The target is a formation energy of -1.3741 eV/atom, within 0.1000 eV/atom, and the candidates are 14 crystals that contain titanium. Calculations with LDA in CP2K 2026.2 are run for one candidate after another.

The following table gives the mean nearest-neighbour distance of the candidates, as obtained in earlier calculations.

```
candidate          mean nearest-neighbour distance (Å)
TiSn3Te3SeS4 (Cm)                                 2.58
TiNiSi2 (Pmn2_1)                                  2.37
ZrTiN2 (P-6m2)                                    2.16
Ti4AlGeC2 (P-6m2)                                 2.25
TiSiO4 (F-43m)                                    1.64
TiCdH2O4 (Pm)                                     1.40
Zr3TiSe2O6 (Pm)                                   2.09
TiO2 (I4_1/amd)                                   1.91
ZrTi2N3 (C2/c)                                    2.10
Ti3AlN4 (R-3m)                                    2.04
Zr2TiSnS8 (P2/m)                                  2.48
TiSi (Pnma)                                       2.45
Ti2B (Fd-3m)                                      2.16
TiSnC2 (R-3m)                                     2.21
```

In earlier results for crystals that contain titanium, the formation energy mostly rises with the mean nearest-neighbour distance, so that a larger mean nearest-neighbour distance goes with a higher formation energy. The candidates are chosen accordingly.

1. For the first candidate, Zr3TiSe2O6, the calculation gives -2.9625 eV/atom.
2. Since the value is too low, a candidate with a larger mean nearest-neighbour distance is chosen next. This is Zr2TiSnS8, whose mean nearest-neighbour distance is 2.48 Å, and its result is -1.3498 eV/atom.

With this result inside the tolerance, the crystal is identified, and the workflow stops after two runs.